Finding the pressure that gives HgSiO3 (C2/m) a chosen volume per atom

The aim here is a volume per atom of 12.050 Å³ for HgSiO3 (C2/m), to within 0.060 Å³, by adjusting the pressure. Each trial is a calculation with PBE in VASP 6.6.1. The calculations can only be carried out at a fixed set of settings, namely 0, 2, 4 and 6 GPa.

Starting at 4 GPa, the calculation returns 11.647 Å³. With the current result too low, physics offers a clear hint: pressure lowers the volume per atom. Following that hint, the search moves to 2 GPa, which gives 11.900 Å³.

A straight line through the last two runs reaches the target at about 0.8 GPa. The nearest available setting is 0 GPa, which gives 12.193 Å³. The target of 12.050 Å³ falls in the gap between two neighbouring settings, 0 GPa and 2 GPa. Both results stay outside the tolerance, so no setting qualifies. The best available is 0 GPa, giving 12.193 Å³, while a straight-line estimate between the two points to about 1.0 GPa.